The question is which of 14 crystals of space group F-43m has a Fermi velocity of 8.5 ×10⁵ m/s, to within 0.3 ×10⁵ m/s. The Fermi velocity is calculated for one candidate at a time with PBEsol in Quantum ESPRESSO. The table below gives the mean nearest-neighbour distance of every candidate, taken from earlier calculations.

| candidate | mean nearest-neighbour distance (Å) |
|---|---|
| AlCu2Ru | 2.526 |
| Li2InNi | 2.649 |
| TiNiWMo | 2.645 |
| MnAgPtGe | 2.707 |
| MnFeAgGe | 2.608 |
| InCoNiCu | 2.553 |
| Li2AuGe | 2.661 |
| InCdPtPb | 3.027 |
| LiMgAuSn | 2.857 |
| ScTaZnRe | 2.764 |
| ScAlCdAg | 2.873 |
| NiCuPdSn | 2.640 |
| NaInPtPb | 2.976 |
| NiAg2Sn | 2.753 |

The choice is steered by earlier results for crystals of space group F-43m, in which mean nearest-neighbour distance and Fermi velocity mostly rise together, a larger mean nearest-neighbour distance going with a higher Fermi velocity.

The calculation for ScTaZnRe, the first candidate, gives 3.4 ×10⁵ m/s. As the result is below the target, the next candidate should have a larger mean nearest-neighbour distance. InCdPtPb, at 3.027 Å, comes out at 9.5 ×10⁵ m/s. Linear estimate from the last two results: a mean nearest-neighbour distance of about 2.984 Å. The closest remaining candidate is NaInPtPb, at 2.976 Å, which gives 8.7 ×10⁵ m/s. That is the one. Three runs in all.